Searching among crystals of space group Pmmn for a given transverse speed of sound

Which of 13 crystals of space group Pmmn has a transverse speed of sound of 2.550 km/s, within 0.090 km/s? To answer this, we calculate the transverse speed of sound of one candidate after another with MACE-MPA-0 in MACE.

The table below lists the mean nearest-neighbour distance of the candidates, as obtained in earlier calculations.

| candidate | mean nearest-neighbour distance (Å) |
|---|---|
| MgCo2O4 | 1.9380 |
| InAu2Sb | 2.8489 |
| VCu3 | 2.5665 |
| RbNaO2 | 2.0935 |
| Li6BiSb | 2.8510 |
| Ni3Si2Ge | 2.3668 |
| MgCdO2 | 2.1667 |
| Gd4BiSbO4 | 2.5180 |
| ScBO3 | 1.4805 |
| FePd3 | 2.7225 |
| Pb2SeS | 3.0260 |
| Cs3AgGe4 | 3.0301 |
| TiSiGe2O8 | 1.8464 |

The choice is guided by a tendency seen in earlier results for crystals of space group Pmmn: a larger mean nearest-neighbour distance mostly goes with a lower transverse speed of sound.

Starting with TiSiGe2O8, we obtain 5.225 km/s. The value lies above the target, which points to a crystal with a larger mean nearest-neighbour distance. For Cs3AgGe4, with 3.0301 Å, the result is 1.350 km/s. A straight line through the last two results puts the target at a mean nearest-neighbour distance of about 2.6635 Å. Of the remaining candidates, FePd3 comes nearest (2.7225 Å), and it gives 2.182 km/s. From a linear estimate based on the last two results, the target should lie at a mean nearest-neighbour distance of about 2.5864 Å. The nearest candidate left is VCu3 (2.5665 Å), which gives 2.546 km/s. This crystal is therefore the one sought, and the search ends here.